## A search for a target density of TiSi3C4 (P3m1) by adjusting the biaxial strain in the (0001) plane

The aim is to find the biaxial strain in the (0001) plane at which the density of TiSi3C4 (P3m1) reaches 3.491 g/cm³, within 0.007 g/cm³. Calculations with PET-MAD-S 1.6+D3(BJ) in UPET 0.3.1 are used to answer this. At settings other than -0.8, 0, +0.8 and +1.6 %, no runs could be done.

The first run, at 0 %, gives 3.442 g/cm³.

Up to this point the value was too low. It is known that stretching a crystal usually lowers its density, so the search moved to -0.8 % and obtained 3.489 g/cm³. The result lies close enough to 3.491 g/cm³ to count as a match, and the search stopped here.